**Screening crystals of space group I4_1md for a target density**

Target: a density of 7.634 g/cm³ within 0.200 g/cm³, among 11 crystals of space group I4_1md. Each candidate is calculated in turn with MACE-MPA-0 in MACE.

Already known for all candidates is the mean atomic mass:

```
candidate  mean atomic mass (u)
TiVS4                      37.8
Ba2O3                      64.5
WMoN                       97.9
MoAs                       85.4
ScTaO4                     48.3
Ba2Te3                    131.5
MoP                        63.5
NbS                        62.5
VGeS4                      42.0
TiRuO4                     35.5
GePbO4                     57.3
```

For crystals of space group I4_1md, earlier results link a higher mean atomic mass mostly to a higher density. The search uses this to choose candidates. The first candidate is WMoN, with a density of 13.331 g/cm³. Too high, hence a lower mean atomic mass. TiVS4, at 37.8 u, gives 3.413 g/cm³. A straight line through the last two points calls for a mean atomic mass of about 63.4 u. MoP, whose mean atomic mass is 63.5 u, comes nearest and gives 7.626 g/cm³. The value falls inside the tolerance, so the search stops with this crystal.